Our target is a band gap of 1.2 eV, with a tolerance of 0.1 eV. The candidates are 8 crystals that contain zinc. We compute their band gaps one by one with PBE+D3(BJ)+U in VASP. Before these calculations, all structures had been relaxed with PBE. For all candidates, the mean atomic mass is known in advance. The values are as follows.

| candidate | structure | mean atomic mass (u) |
|---|---|---|
| Mg3Zn2O5 | R-3m | 28.4 |
| ZnS | P6_3mc | 48.7 |
| ZnCd3Se2S2 | Fmm2 | 78.1 |
| ZnO | zinc blende | 40.7 |
| K2ZnSiSe4 | I-4 | 60.9 |
| Zn3CdSe2S2 | Fmm2 | 66.3 |
| ZnCdSeS | I2_12_12_1 | 72.2 |
| Zn2SeS | P-4m2 | 60.4 |

Earlier results give us a guide for crystals that contain zinc. In them, the mean atomic mass and the band gap mostly move in opposite directions. So a higher mean atomic mass points to a smaller band gap. The first candidate is ZnCd3Se2S2. Its band gap comes out as 0.9 eV. That value is too low. A lower mean atomic mass should help, so we try ZnCdSeS (72.2 u). The result is 1.2 eV. This is within the tolerance. So this crystal is the one we were looking for.